**Tuning the volume per atom of Ni2Pd2SiGe3 (Pm) by biaxial strain in the (001) plane**

Which biaxial strain in the (001) plane gives Ni2Pd2SiGe3 (Pm) a volume per atom of 14.39 Å³, within 0.03 Å³? Runs with PBEsol in SIESTA settle it. Runs can be done only at 0, +1.2, +2.4 and +3.6 %.

We start at 0 % and obtain 14.30 Å³.

So far the result is too low, and stretching a crystal usually gives it more volume. The search therefore moves to +1.2 % and obtains 14.46 Å³. The target 14.39 Å³ is bracketed by the neighbouring settings 0 % and +1.2 %, but neither result is close enough, so the search stops without a hit. +1.2 % is closest at 14.46 Å³. Interpolating linearly yields about +0.7 %.